Tuning the minimum direct gap of Sc2TiPbO6 (R32) by pressure

For Sc2TiPbO6 (R32), we look for the pressure that gives a minimum direct gap of 2.935 eV within 0.010 eV. The minimum direct gap is calculated with HSE06, using VASP. All structures had first been relaxed with r2SCAN. The properties were then calculated with another method. For this question, the set of allowed settings is fixed: 0, 3, 6 and 9 GPa.

The first setting tried is 6 GPa, which gives 2.864 eV. This is too low. One run does not show which direction to go, so a second run is made at 3 GPa. It gives 2.929 eV. The value is close enough to the target of 2.935 eV, so no further run is needed.